At which biaxial strain in the (0001) plane does SrAlSiH (P3m1) have a bulk modulus of 57.91 GPa, within 0.40 GPa? Calculations with PBEsol in Quantum ESPRESSO 7.5 provide the answer. We cannot choose the setting freely, because runs are possible only at -2.25, -1.5, -0.75 and 0 %.

A first calculation at -1.5 % yields 60.70 GPa. We are above the target, and with only one run the way forward is not clear. At -2.25 % the value is 63.68 GPa. Drawing a straight line through the last two results, we expect the target near -0.80 %. We run the closest available setting, -0.75 %, and obtain 57.79 GPa. Since this lies within the tolerance, no further runs are needed. In total the search took three runs.